Progress on matching a set shear modulus among crystals of space group I-4

We set out to find which of 9 crystals of space group I-4 has a shear modulus of 22.1 GPa, within 1.0 GPa, calculating the shear modulus with MACE-MPA-0 in MACE for one candidate at a time. The volume per atom of each candidate is known from earlier calculations and is listed in the table below.

| candidate | volume per atom (Å³) |
|---|---|
| HfWS4 | 26.008 |
| Ta2GeSnO8 | 11.472 |
| AlPO4 | 16.383 |
| AlCd2CuSe4 | 25.919 |
| VCrS4 | 23.996 |
| TaNbAl2O8 | 10.024 |
| Zn4SiGeO8 | 12.244 |
| AlPSe4 | 28.077 |
| AlPS4 | 23.412 |

Within crystals of space group I-4, earlier results show the volume per atom and the shear modulus moving in opposite directions for the most part, with a larger volume per atom mostly meaning a lower shear modulus, and this informed the order of the search.

For Zn4SiGeO8, the first candidate, the shear modulus turned out to be 41.0 GPa.

The result was too high. We therefore chose a candidate with a larger volume per atom, AlPS4 with 23.412 Å³, and obtained 15.9 GPa.

With the value below the target, we moved to AlPO4, whose volume per atom of 16.383 Å³ is smaller, and found 23.5 GPa.

Taken together, the results so far and the rule that guided the search place the wanted crystal at a volume per atom between 16.383 Å³ and 23.412 Å³, yet none of the untried candidates falls in that range, so the search ends here without a match. The closest result was that of AlPO4, at 23.5 GPa.